### Identification of a crystal of prescribed elastic constant C13 among crystals that contain strontium

Among 15 crystals that contain strontium, the one with an elastic constant C13 of 86 GPa, within 2 GPa, was sought. The elastic constant C13 was calculated for one candidate at a time with rigid-ion Morse in LAMMPS.

The mean nearest-neighbour distance of each candidate, as known from earlier calculations, is listed in the following table.

```
candidate     structure  mean nearest-neighbour distance (Å)
Sr3Ti2SnO9        P-3m1                                 2.13
SrZn3O4            R-3m                                 2.17
BaSrGe2O6        P4/mmm                                 2.08
SrCaO2             R-3m                                 2.45
SrCaTiSnO6         P4mm                                 2.11
Sr3MgO4          P4/mmm                                 2.35
BaSrTiO4           I4mm                                 2.16
Sr2TiO4          I4/mmm                                 2.12
Sr3ZrTiO7          I4mm                                 2.14
BaSrZr2O6        P4/mmm                                 2.26
Ba2SrZrTi2O9      P-3m1                                 2.16
SrCaZr2O6        P4/mmm                                 2.24
BaSr2O3           P-3m1                                 2.61
Ba2SrZr3O9       P4/mmm                                 2.26
SrSc2TiO6            R3                                 2.04
```

Among crystals that contain strontium, a larger mean nearest-neighbour distance has been found in earlier results to go mostly with a lower elastic constant C13, and the choice of candidates was guided accordingly.

The search was begun with Sr3MgO4, for which 36 GPa was obtained. A crystal with a smaller mean nearest-neighbour distance was needed after this low value, and BaSrGe2O6, at 2.08 Å, was calculated, giving 158 GPa. The two most recent results, joined by a straight line, point to a mean nearest-neighbour distance of roughly 2.24 Å. SrCaZr2O6, with 2.24 Å, is the nearest remaining candidate, and its calculation gave 68 GPa. A straight line through the last two results places the target at a mean nearest-neighbour distance of about 2.21 Å. Of the remaining candidates, SrZn3O4 comes nearest (2.17 Å), and it gave 87 GPa. Since the result corresponds to the target of 86 GPa, this crystal was taken as the one sought.